We search for the pressure that brings the density of AlInAs2 (P-4m2) to 4.896 g/cm³, within 0.007 g/cm³, using PET-MAD-S 1.6+D3(BJ) calculations in UPET. Only the settings 0, 0.5, 1 and 2 GPa are accessible to the calculations.

The first run, at 0 GPa, gives 4.817 g/cm³.

Because pressure raises the density, a value that is too low points to the next setting, 1 GPa. It gives 4.891 g/cm³. The result is within tolerance, which ends the search after two runs.